Finding the thickness of a hydrogen-capped film with (110) faces that sets the ionisation energy of SiGe (zinc blende)

Target: an ionisation energy of 4.55 eV for SiGe (zinc blende), within 0.02 eV. Setting: thickness of a hydrogen-capped film with (110) faces. Method: r2SCAN in the unnamed plane-wave code. Calculations are available only at 3.9, 7.9, 11.8 and 15.7 Å.

The first run, at 3.9 Å, gives 5.14 eV. The search began at an end of the available settings. That result exceeds the target. The next candidate is 7.9 Å, on the only side left. It yields 4.70 eV. The change was in the right direction but too small. We go further, to 15.7 Å, and obtain 4.54 eV. The run at 15.7 Å gives 4.54 eV and meets the target.

The runs are summarized below in the order performed.

\begin{tabular}{lr}
\hline
thickness (Å) & ionisation energy (eV) \\
\hline
3.9 & 5.14 \\
7.9 & 4.70 \\
15.7 & 4.54 \\
\hline
\end{tabular}